We next determine the biaxial strain in the (0001) plane that gives Nb7Ni6 (R-3m) a density of states near the Fermi level of 1.153 states/eV per atom, within 0.005 states/eV per atom, through a series of PBE calculations in VASP 6.6.1. Runs are available at 0, +1, +2 and +3 % and at no other settings.

Our first calculation was done at 0 %. It yields 1.051 states/eV per atom. Because the first run was already at a limit of the range and came out too low, the remaining choices all fall on one side. +2 % was next in line and produced 1.121 states/eV per atom. A straight line through the last two runs reaches the target at about +2.9 %. The nearest available setting is +3 %, which gives 1.155 states/eV per atom. The result falls within the tolerance, so this setting is the one we keep.